Using UPET 0.3.1 with PET-OMAD-S, I looked for the pressure at which the lattice parameter a of Ir (fcc) came to 3.8129 Å, allowing a deviation of 0.0030 Å. The calculations could only be run at 0, 5, 10 and 20 GPa.

Starting at 0 GPa, I got 3.8290 Å. Since pressure usually shortens the lattice parameters and the current value was too high, the next run went to 10 GPa. That run gave 3.7986 Å.

The last two runs, joined by a straight line, pointed to about 5.3 GPa. The closest setting I could use was 5 GPa, and it gave 3.8135 Å. Since that was close enough to 3.8129 Å, no further runs were needed.